At what biaxial strain in the (110) plane is the mean nearest-neighbour distance of Sr2NbFeO6 (P4/mmm) equal to 2.169 Å, within 0.002 Å? We answer with MACE-MPA-0 runs in MACE. Only the settings 0, +1.5, +3 and +4.5 % can be used for runs.

A first run at +3 % yields 2.158 Å. Because stretching a crystal usually moves its atoms apart, a result that is too low calls for +4.5 % next. It gives 2.170 Å.

This matches 2.169 Å within the tolerance, which ends the search. Between the runs, an interpolation puts exactly 2.169 Å at about +4.38 %.